## Matching a desired minimum direct gap within crystals that contain lead

Calculations with PBE in GPAW were performed for one candidate at a time, in order to identify among 13 crystals that contain lead one whose minimum direct gap is 1.291 eV, within 0.100 eV. The structures used had been relaxed beforehand with PBEsol. Each candidate's mean atomic mass, known beforehand, is shown below.

| candidate | mean atomic mass (u) |
|---|---|
| Zr2SnPbO6 (P4/mmm) | 60.4 |
| VPb2BiO6 (Amm2) | 77.0 |
| Sc2ZrPbO6 (I-42m) | 48.4 |
| CdPbSe2O6 (Pm) | 57.4 |
| BaZr2PbO6 (P4/mmm) | 62.3 |
| SnPbBi2O6 (Pmm2) | 84.0 |
| CaZr2PbO6 (R3m) | 52.6 |
| HfPbO3 (cubic perovskite) | 86.7 |
| SrHf2PbO6 (Fm-3m) | 74.8 |
| HgPb3Te3S (Pmm2) | 154.6 |
| SnPb3Te2Se2 (C2/m) | 144.2 |
| Pb8Te7S (Pmmm) | 161.4 |
| Sr2TiPbO6 (P4mm) | 52.6 |

Earlier results for crystals that contain lead show that those with a higher mean atomic mass mostly have a smaller minimum direct gap. This relation was used to guide the choice of candidates.

For BaZr2PbO6, the first candidate, the calculation gave 3.499 eV. This result is too high, so a candidate with a higher mean atomic mass was taken next: SnPb3Te2Se2, with a mean atomic mass of 144.2 u. It gave 0.194 eV. This result is too low, so a candidate with a lower mean atomic mass was taken next: SnPbBi2O6, with a mean atomic mass of 84.0 u. It gave 1.065 eV. Drawing a straight line through the last two results gives a mean atomic mass of about 68.4 u. Calculation of SrHf2PbO6, the nearest remaining candidate at 74.8 u, yielded 3.261 eV. The target having been exceeded, VPb2BiO6 was chosen for its higher mean atomic mass of 77.0 u. Its calculation gave 1.222 eV. This crystal was therefore identified as the one sought, after five runs.